At what strain along [0001] under uniaxial stress does the transverse strain of ZnSiN2 (P3m1) come to 0.11 %, within 0.02 %? This is answered by calculations with PET-OMAD-S, carried out in UPET 0.3.1. Calculations exist at -1, -0.5, +0.5 and +1 %. Settings in between were not run.

The search starts at -1 %, where the result is 0.21 %. We know that a crystal that is stretched in one direction usually shrinks across it. With the value so far too high, the next run is placed at +0.5 %. It gives -0.09 %. From a straight line through the last two points, the target lies at about -0.50 %. The run at -0.5 %, which is closest to that, gives 0.11 %. The result is within the tolerance, so the search stops here.